The question was at which pressure the mean nearest-neighbour distance of Zn3GaNi3Sb (Amm2) would reach 2.4744 Å, within 0.0020 Å, and we answered it with PBEsol calculations in Quantum ESPRESSO 7.5. Only the settings 0, 4, 8 and 12 GPa are admissible for the calculations.

To begin with we ran at 0 GPa, and the result was 2.5043 Å.

At this point the value was too high. We knew that pressure usually brings the atoms closer together, so we moved to 4 GPa, which gave 2.4953 Å.

A straight line through the last two runs reached the target at about 13.3 GPa. The nearest setting available was 12 GPa, and it gave 2.4730 Å.

That was within the tolerance, so we stopped there.